The density across crystals that contain sodium and the choice of a candidate

The task is to identify, among 9 crystals that contain sodium, a crystal whose density equals 5.178 g/cm³ within 0.080 g/cm³. Calculations are performed with PBE+D3(BJ) in the unnamed plane-wave code for one candidate at a time.

The following table lists the mean atomic mass of each candidate, which is already known.

```
candidate,mean atomic mass (u)
Na3Sb (P6_3/mmc),48
NaTi2HO5 (Cm),22
NaGaSeS (P-6m2),51
NaInCl4 (P3m1),47
NaInI4 (P3m1),108
NaLiNb2Br12 (Pc),73
NaYI2F2 (R3m),67
NaInBr4 (P3m1),76
NaBiO2 (P4mm),66
```

The choice of candidate follows a trend seen in earlier results for crystals that contain sodium: where the mean atomic mass is higher, the density is mostly higher as well. The search starts with NaGaSeS, whose density is calculated to be 3.422 g/cm³. Because the last result is too low, we move to NaLiNb2Br12, whose mean atomic mass of 73 u is higher. The calculation yields 4.244 g/cm³. The straight line through the last two results hits the target near 98 u in mean atomic mass. Of the crystals left, NaInI4 is nearest, with 108 u. It comes out at 5.155 g/cm³. That agrees with the target of 5.178 g/cm³ closely enough, so this is the crystal in question, and the search stops.